This section determines the pressure for which MnNiSi (P6_3/mmc) has a maximum instantaneous d-shell moment of 2.67 μB, with a tolerance of 0.01 μB. The calculations were done with w2dynamics at the PBEsol+DMFT level. The calculations were performed on structures previously relaxed with PBEsol. The DMFT results are for the paramagnetic state at 600 K. Calculations are available only at the following settings: 0, 1.5, 3 and 6 GPa.

The first run, at 0 GPa, gives 2.79 μB. Because the first run was made at an end setting and gave a value above the target, the search can continue on one side only. The next run uses 3 GPa and gives 2.74 μB. The linear estimate is 7.2 GPa. The next run is therefore at 6 GPa, and it gives 2.67 μB. The deviation from the target is within the tolerance, which ends the search.

A complete list of the runs, in order of execution, follows.

| pressure (GPa) | max. instantaneous moment of a d shell (μB) |
|---|---|
| 0 | 2.79 |
| 3 | 2.74 |
| 6 | 2.67 |